## Candidates from crystals of space group R3c with a required volume per atom

We look for a crystal among 12 crystals of space group R3c whose volume per atom is 19.4 Å³, to within 0.4 Å³. Each candidate is calculated in turn with SevenNet-l3i5, using SevenNet 0.13.0.

Known values of the mean atomic mass for the candidates are collected in this table.

```
candidate  mean atomic mass (u)
AlBiO3                     56.8
SnPbO3                     74.8
PbGeO3                     65.6
TiZnO3                     32.2
Ag3AsSe3                   90.8
LiNbS3                     39.2
LiTaO3                     47.2
SrHgF3                     69.0
NiSnO3                     45.1
GdGaO3                     55.0
NbCuO3                     40.9
VCrO3                      30.2
```

In earlier results for crystals of space group R3c, crystals with a higher mean atomic mass were mostly found to have a larger volume per atom. This is taken into account when selecting the next candidate. For NbCuO3, the first crystal calculated, the result is 11.5 Å³. That is below the target, so we choose SrHgF3, whose mean atomic mass of 69.0 u is higher. It gives 19.6 Å³. This is the crystal that was looked for, so the search ends here.